Take 9 crystals of two elements. We're looking for a mean nearest-neighbour distance of 2.61 Å, to within 0.05 Å. We compute one candidate at a time, with PBE in GPAW 26.7.0. For each candidate we already know the mean atomic mass. Here it is:

| candidate | structure | mean atomic mass (u) |
|---|---|---|
| NaI | CsCl type | 74.95 |
| VGe2 | Pnma | 65.40 |
| Al4C | R-3m | 23.99 |
| SiPb | I-4m2 | 117.64 |
| Fe3Pt | Cu3Au type | 90.65 |
| PbBi | P4/mmm | 208.09 |
| Al3In | I4/mmm | 48.94 |
| Ge7C | P-43m | 65.05 |
| NbN | P6_3/mmc | 53.46 |

In crystals of two elements, earlier results link the two. A higher mean atomic mass mostly means a larger mean nearest-neighbour distance. We let that steer the choice.

We start with NbN. Its mean nearest-neighbour distance comes out at 2.21 Å. That's below the target. We go for a higher mean atomic mass: Fe3Pt, with 90.65 u. Result: 2.65 Å. That matches 2.61 Å. This is the one. It took two runs.